PBEsol calculations in ABINIT 10.8.3 locate the strain along [0001] under uniaxial stress that gives AlGaBi2 (P3m1) a mean nearest-neighbour distance of 2.7209 Å, within 0.0020 Å. The available runs cover -4.5, -3, -1.5 and 0 % and no settings in between.

The search begins at -4.5 %, which gives 2.7045 Å. The current result is too low, and stretching a crystal usually moves its atoms apart. The search therefore tries -1.5 % next and obtains 2.7334 Å. The straight line through the two latest runs hits the target at about -2.8 %. We take -3 %, the nearest setting, and obtain 2.7202 Å. That result meets the tolerance, and the search ends after three runs.